## A screen of crystals of space group I-42m by effective electron mass

The aim is to find, among 13 crystals of space group I-42m, a crystal with an effective electron mass of 1.97 mₑ within 0.07 mₑ. Candidates are calculated one after another with PBEsol in VASP. Earlier calculations give the band gap for every candidate, as shown in the table.

| candidate | band gap (eV) |
|---|---|
| KLaTi2O6 | 1.9 |
| ZrHf3O8 | 4.4 |
| Ga3AlN4 | 2.3 |
| CsLaSn2O6 | 1.0 |
| Na4Mg3ZnAs4 | 0.8 |
| Rb3NbO8 | 2.8 |
| ZrHf2TiO8 | 3.3 |
| BaNa2SiSe4 | 2.2 |
| Al4GeSb2Te | 0.9 |
| Mg2AlAgS4 | 2.3 |
| NaAlCd2Te4 | 1.1 |
| Li3NbO8 | 2.4 |
| Mg2AlCuS4 | 2.1 |

The choice here is guided by earlier results for crystals of space group I-42m: a larger band gap mostly comes with a larger effective electron mass.

First in line is KLaTi2O6, with a calculated value of 1.03 mₑ. Too low. A larger band gap should help, so Rb3NbO8 (2.8 eV) comes next and yields 1.99 mₑ. This crystal is the one that was looked for, and the search ends here.